For AlAs (zinc blende), the biaxial strain in the (001) plane that gives a minimum direct gap of 1.99 eV within 0.02 eV is determined with PBEsol+D3, using GPAW 26.7.0. The available settings are limited to 0, +0.75, +1.5 and +2.25 %.

At +0.75 %, a value of 1.90 eV is obtained in the first run. The value lies below the target. To establish the direction, a further run is made at +1.5 %, which gives 1.79 eV. A straight-line estimate through the last two points gives about +0.14 %. The nearest available setting is 0 %, and it yields 2.00 eV. With this, 1.99 eV is reached within the tolerance, and no further setting is tried.